We want the bulk modulus of Cr (bcc) at 298 GPa, within 2 GPa, and need the pressure that gets us there. Method: PBEsol, program: VASP 6.6.1. The available settings are limited to 0, 2, 4, 6 and 8 GPa, and the answer must be sought among these.

We started at 0 GPa and got 285 GPa. First run was at the edge of the available settings, and the value fell short. That leaves only settings on one side to try. Running 2 GPa next: 293 GPa.

From a straight line through the two latest results, the target should be near 3.2 GPa. At 4 GPa, the closest option, the result is 302 GPa. This search ends without a match. The target, 298 GPa, lies between the results of the neighbouring settings 2 GPa and 4 GPa, and neither is close enough. 4 GPa comes nearest, giving 302 GPa. A linear estimate puts 298 GPa at roughly 3.1 GPa.

Below is the full list of runs described above, kept in run order.

| pressure (GPa) | bulk modulus (GPa) |
|---|---|
| 0 | 285 |
| 2 | 293 |
| 4 | 302 |